Selecting among crystals that contain chromium by minimum direct gap

Here the aim is to find, among 11 crystals that contain chromium, one with a minimum direct gap of 0.818 eV, within 0.100 eV. The calculations use HSE06 in VASP and cover one candidate at a time. Before these calculations, the structures were relaxed with r2SCAN.

The table below lists the mean atomic mass of each candidate. These values are already known.

```
candidate,mean atomic mass (u)
CrBiO3 (R3c),61.8
Cr2O3 (R-3c),30.4
CrSi2 (P6_222),36.1
CrSi2 (P6_422),36.1
Cr4Se3S3 (R3),54.1
LaCrO3 (R-3c),47.8
CrGeO3 (R-3),34.5
LaCrS3 (R-3c),57.4
CrW3O12 (Cm),49.7
LaCrSe3 (R-3c),85.6
MgCr2O4 (I4_1/amd),27.5
```

Earlier work on crystals that contain chromium gives a rule. A higher mean atomic mass mostly means a smaller minimum direct gap. The search follows this rule.

First, CrSi2 (P6_222) is calculated. The result is 1.633 eV. Since this is too high, LaCrO3 is chosen next. Its mean atomic mass, 47.8 u, is higher. It gives 4.484 eV. Against the rule of thumb, LaCrO3 moved the result away from the target. So the mean atomic mass is only a rough guide. The search goes on. To lower the value, a candidate with a higher mean atomic mass was selected. LaCrSe3, with 85.6 u, gave 0.764 eV. So this crystal meets the target of 0.818 eV. The search stops.